Among 8 crystals that contain titanium, one is sought whose shear modulus equals 89 GPa to within 5 GPa. Candidates are calculated in turn with PET-OMat-S, using UPET 0.3.1.

The formation energy of each candidate, known from earlier calculations, is listed in the table below.

```
candidate,structure,formation energy (eV/atom)
Ti4Nb4C5,Cm,-0.6659
Ti5CN4,C2/m,-1.6196
Ti2TaAl11Ni2,P4mm,-0.3337
TiAl2GaAs4,P-4m2,-0.3475
Ti2Al3RhRu4,P4mm,-0.7836
MgTiIn2S6,R3,-0.8779
ZrHfTi2Mo8,P3m1,-0.0505
Ti2VCN2,P3m1,-1.2992
```

Among crystals that contain titanium, a higher formation energy has generally gone together with a lower shear modulus in earlier results, and the search makes use of this.

The first candidate is Ti5CN4, for which the shear modulus comes out as 169 GPa.

Since the value is too high, MgTiIn2S6 is calculated next, its formation energy (−0.8779 eV/atom) being higher. The result is 25 GPa.

A straight line through the preceding two results points to a formation energy of about −1.2075 eV/atom. The candidate nearest this value is Ti2VCN2 (−1.2992 eV/atom), for which 156 GPa is obtained.

The search is concluded with a negative result. According to the results so far and the rule applied, the formation energy of the sought crystal ought to lie in the interval from −1.2992 eV/atom to −0.8779 eV/atom. Every untried candidate lies outside it. The closest value recorded is 25 GPa, for MgTiIn2S6.